Runs with PBEsol in VASP search for the share of Sb replaced by As that brings the volume per atom of NbFeSb (half-Heusler) to 15.1 Å³, within 0.1 Å³. The available settings are 0, 25, 50, 75 and 100 %, and nothing in between can be run.

Starting at 0 % yields 17.0 Å³. Already at an end of the range, the first run gave a value that is too high. That leaves settings on one side only. Next is 50 %, which gives 16.0 Å³. From the last two runs, a linear estimate gives roughly 95 %. 100 % is the nearest setting on offer, and it yields 14.9 Å³. With the target bracketed by 50 % and 100 %, 75 % is tried next. Result: 15.4 Å³. Between 75 % and 100 %, two neighbouring settings, the result passes 15.1 Å³. Neither is close enough. 100 % is nearest, with 14.9 Å³. By a straight line, the target would be reached at about 90 %.